## Search among crystals that contain sulfur for a given density

Which of 10 crystals that contain sulfur has a density of 4.87 g/cm³, within 0.20 g/cm³? Runs with SevenNet-0+D3(BJ) in SevenNet test one candidate at a time.

Known mean atomic mass of the candidates:

\begin{tabular}{lrr}
\hline
candidate & structure & mean atomic mass (u) \\
\hline
SnS2 & Pa-3 & 60.9 \\
CuBSeS & I2\_12\_12\_1 & 46.3 \\
Ga8Se5S3 & P3m1 & 65.6 \\
TiS3 & P2\_1/m & 36.0 \\
Hg5SeS4 & Imm2 & 121.0 \\
Mo2TeS3 & Imm2 & 69.3 \\
MgS & P6\_3mc & 28.2 \\
HfPtS4 & P2/m & 83.6 \\
Cd5SeS4 & Imm2 & 76.9 \\
ZrSi3S8 & P2/m & 36.0 \\
\hline
\end{tabular}

Guide for the search: in earlier results for crystals that contain sulfur, the density is mostly higher where the mean atomic mass is higher.

Start with Hg5SeS4. The run gives 7.53 g/cm³. Above the target. Next candidate: Cd5SeS4, with a lower mean atomic mass of 76.9 u. Result: 4.93 g/cm³. This is the crystal we were looking for. No further candidate is needed.